At which biaxial strain in the (100) plane does the mean nearest-neighbour distance of Ti2SeS (Imm2) come to 2.5426 Å, within 0.0010 Å? I answered this with calculations using PBE in the unnamed plane-wave code. Only -1.5, -0.75, 0, +0.75 and +1.5 % can be used as settings.

At -1.5 %, the first calculation yields 2.5141 Å. I found the value to be too low. As stretching a crystal usually moves its atoms apart, the next setting to try was -0.75 %, and it gave 2.5209 Å.

Drawing a straight line through the two most recent results puts the target at roughly +1.64 %. The nearest setting I can use is +1.5 %. It gives 2.5427 Å. The value is within the tolerance, so the search was complete after three runs.